For CaCO3 (R-3c), the pressure was sought at which the lattice parameter c equals 15.888 Å, within 0.050 Å. The answer was obtained from LDA calculations in CP2K 2026.2. The settings at which runs are possible are limited to 0, 2.5, 5 and 7.5 GPa.

At 0 GPa, the first run gave 16.532 Å. So far the value is too high. The next setting, 2.5 GPa, was picked on the side indicated by the fact that pressure usually shortens the lattice parameters, and it gave 16.201 Å. The last two runs, joined by a straight line, reach the target at about 4.9 GPa. The run at 5 GPa, the nearest available setting, gave 15.884 Å. This lies within the tolerance, and the search was stopped after three runs.